# Finding the strain along [100] under uniaxial stress that gives Al3Ni2Pt (Fmm2) the transverse strain we want

Which strain along [100] under uniaxial stress gives Al3Ni2Pt (Fmm2) a transverse strain of 0.4 %, to within 0.1 %? We find out by calculating with CHGNet 0.3.0 in the chgnet package. The settings we can actually compute are -2.4, -1.2, +1.2 and +2.4 %, and that is the full list.

The first run, at −2.4 %, gives 0.9 %. Right now we are too high. Here the physics helps: a crystal that is stretched in one direction usually shrinks across it. That points us to +1.2 %, which gives −0.5 %. A straight line through our last two results says about −1.1 %. We pick −1.2 %, the setting nearest to it, and get 0.4 %. This one lands close enough to 0.4 %, inside the tolerance, and the search ends.